The aim of this search is to find which of 11 crystals of space group I-4 has a band gap of 3.79 eV, within 0.20 eV. The band gap is calculated for one candidate at a time with r2SCAN in GPAW 26.7.0.

For all candidates the mean atomic mass is available in advance. The values are as follows.

```
candidate   mean atomic mass (u)
CdHg4Te4Se                   150
BeSn2PbAs4                    94
InPS4                         46
ZnGa2Te4                     102
HfSn5N8                       63
Ge5SnPb4                     131
ZrAlAgTe4                    105
ZnAg2SnS4                     66
BaCaZrHfO6                    54
AlPO4                         20
GaInCdSe4                     88
```

Within crystals of space group I-4, earlier results suggest that the band gap is mostly smaller where the mean atomic mass is higher. The candidates are chosen with this in mind.

The search started from AlPO4, for which the calculated band gap is 6.52 eV. Because the result is too high, a candidate with a higher mean atomic mass followed, namely ZnAg2SnS4 with 66 u. The calculated value is 0.94 eV. Joining the last two results by a straight line gives a mean atomic mass of about 43 u for the target. Among those left, InPS4 (46 u) is nearest, and its result was 2.86 eV. After three runs, the search is closed without a suitable crystal. The results obtained, read together with the guiding rule, place the required mean atomic mass between 20 u and 46 u. No untried candidate lies within these bounds. The nearest value recorded was 2.86 eV, for InPS4.